For Al5GaAs5P (Pm) we search for the share of As replaced by Sb that gives a shear modulus of 40.75 GPa within 0.50 GPa. Each run is a PET-OMat-S calculation in UPET 0.3.1. Runs are possible only at 0, 40, 60, 80 and 100 %.

The first run, at 80 %, gives 31.66 GPa.

We are below the target and do not yet know which way to move. So the next run is at 40 %, which gives 34.98 GPa.

We moved in the right direction, just not far enough. The next run is at 0 %, further on, and gives 40.40 GPa.

That is close enough to 40.75 GPa to count, so the search ends after three runs.